Using PBEsol in CP2K, I searched for the biaxial strain in the (0001) plane that gives NiPtTe2 (R3m) a Fermi velocity of 6.303 ×10⁵ m/s, within 0.020 ×10⁵ m/s. My calculations cover -1.6, -0.8, 0, +0.8 and +1.6 % and nothing else.

I start at 0 %, which gives 6.393 ×10⁵ m/s. That is too high, and from one run I cannot tell which way to go, so I make a second run at +1.6 %. It gives 6.187 ×10⁵ m/s.

A linear estimate gives about +0.70 %. The nearest setting to that is +0.8 %, where the result is 6.294 ×10⁵ m/s. This falls within the tolerance, so I ended the search.